Calculations with HISS, run in the unnamed code, were used to find the shear strain between [1-100] and [11-20] that brings the band gap of GaN (wurtzite) to 4.116 eV, allowing a deviation of 0.020 eV. For this question the available runs cover 0, +2.25, +4.5 and +6.75 % only.

The search begins at 0 %, where the result is 4.231 eV. Too high at the extreme setting, so the next run moves inward. At +4.5 % the result is 4.087 eV. The results at 0 % and +4.5 % enclose the target. The run at +2.25 %, which lies between them, comes out at 4.164 eV. Between the neighbouring settings +2.25 % and +4.5 % the result passes the target of 4.116 eV, but neither of them lands within the tolerance. The best available is +4.5 %, which gives 4.087 eV, and a straight line drawn between the two results meets the target at about +3.7 %.